## The density of Ti3PtSi4 (Pm) as a function of strain along [001] under uniaxial stress

The aim is to find the strain along [001] under uniaxial stress at which the density of Ti3PtSi4 (Pm) reaches 6.47 g/cm³, within 0.01 g/cm³. This is determined by a series of PBEsol calculations in GPAW 26.7.0. Within this study, a crystal can be evaluated at -4.5, -3, -1.5 and 0 % only.

The initial setting is 0 %. This gives 6.44 g/cm³. So far the value is too low. It is known that stretching a crystal usually lowers its density. The search therefore moves to −1.5 %, and the result is 6.47 g/cm³. The result lies within the tolerance, so the search is concluded.